# The share of Ir replaced by Rh that gives AlIr (CsCl type) a chosen lattice parameter a

At which share of Ir replaced by Rh does the lattice parameter a of AlIr (CsCl type) reach 2.9861 Å? A deviation of 0.0009 Å is allowed. The runs use PBEsol in VASP 6.6.1. The settings at which a calculation may be performed are restricted to 0, 25, 50, 75 and 100 %.

A first calculation at 0 % gives 2.9903 Å. The first run used a setting at one end of the range. Its result was too high. Only settings on one side remain. The next run uses 25 %. It gives 2.9865 Å. The target is 2.9861 Å, and this is within the tolerance. We stop here.